Which of 11 crystals of space group Pm has a shear modulus of 22.0 GPa, to within 1.0 GPa? To answer this, candidates are calculated one after another with SevenNet-0 in SevenNet.

For each candidate, the volume per atom is available from earlier calculations. The values are as follows.

```
candidate,volume per atom (Å³)
Ni3Si2Ge,12.3
Li4MgZnSiGeO8,10.9
Al4NiPtIr2,13.8
AlGa2As2P,22.7
SiGeSn2,28.8
Al2Ga2Sb3P,27.5
Ni2Pt2SiGe3,14.9
Si3Ge8Sn6C3,22.1
Ni3RuSi4,12.6
Mg3Cu5O8,11.9
Ti2NbAl5Co4,13.8
```

Since earlier results for crystals of space group Pm show a lower shear modulus mostly where the volume per atom is larger, the candidates are chosen with this in view.

The search begins with Ni3Si2Ge, which gives 32.8 GPa. As the result exceeds the target, the next candidate should have a larger volume per atom. Si3Ge8Sn6C3, at 22.1 Å³, is chosen and yields 18.7 GPa. This is too low, so a crystal with a smaller volume per atom is taken next. The choice is Al4NiPtIr2, with a volume per atom of 13.8 Å³, and it gives 34.6 GPa. Since the result is too high, the search moves to a larger volume per atom. The candidate Ni2Pt2SiGe3, whose volume per atom is 14.9 Å³, gives 21.6 GPa. The search among the crystals is therefore complete, with this crystal meeting the target of 22.0 GPa.